Let us ask at what biaxial strain in the (0001) plane the mean nearest-neighbour distance of Zr6FeTe2 (P-62m) equals 2.810 Å, allowing a tolerance of 0.002 Å. The answer comes from calculations with PET-OMat-S, made in UPET 0.3.1. Only a discrete set of settings can be examined here, namely -3, -1.5, 0, +1.5 and +3 %.

Starting at 0 %, we find 2.816 Å.

It helps here to recall that stretching a crystal usually moves its atoms apart. The value obtained so far is too high, so the next run uses -3 %, on the side this indicates, and yields 2.804 Å.

By a linear estimate from the two latest runs the target lies at about -1.5 %, so the next run is made at -1.5 %, the nearest setting available. It gives 2.811 Å.

This lies within the tolerance of the target, so the search ends after three runs.

Taken together, the runs just described form the sequence shown in the table below.

| strain (%) | mean nearest-neighbour distance (Å) |
|---|---|
| 0 | 2.816 |
| -3 | 2.804 |
| -1.5 | 2.811 |